## Search for a given band gap among crystals of space group Pmc2_1

For 12 crystals of space group Pmc2_1, the band gap is calculated successively with rev-vdW-DF2 in VASP until one is found with a value of 1.7 eV, within 0.1 eV. For each candidate the formation energy is known from prior calculations, as set out below.

| candidate | formation energy (eV/atom) |
|---|---|
| Ge4Se3S | -0.282 |
| AuBS2 | -0.084 |
| Sn2SeS | -0.531 |
| Bi2SeSCl2 | -0.761 |
| Ge4Te3Se | -0.129 |
| NiPtSi2 | -0.574 |
| SrGeS2 | -1.370 |
| WMoO6 | -2.149 |
| Sn2AsI | -0.178 |
| NiIrSi2 | -0.583 |
| WMoP2I2 | -0.062 |
| Sn2TeSe | -0.363 |

For crystals of space group Pmc2_1, the band gap has been found in most cases to decrease as the formation energy increases, which informs the selection of the next candidate.

The initial candidate, Ge4Se3S, gives a value of 0.7 eV. The value lies below the target. The next candidate is therefore Bi2SeSCl2, with a lower formation energy of -0.761 eV/atom, and its calculation yields 1.7 eV. The result matches the target of 1.7 eV, so this crystal is the one sought, found after two runs.